# Setting the biaxial strain in the (001) plane to obtain a given density for CaTiO3 (I4/mcm)

The aim is to find the biaxial strain in the (001) plane that brings the density of CaTiO3 (I4/mcm) to 4.16 g/cm³ within 0.01 g/cm³. We calculate this with PBEsol in Quantum ESPRESSO. We compute this quantity only at -4.5, -3, -1.5 and 0 %.

The first run, at 0 %, gives 4.08 g/cm³.

With the current value too low, we turn to -1.5 %, because stretching a crystal usually lowers its density. This run yields 4.16 g/cm³.

This result lies within the tolerance, and the search ends.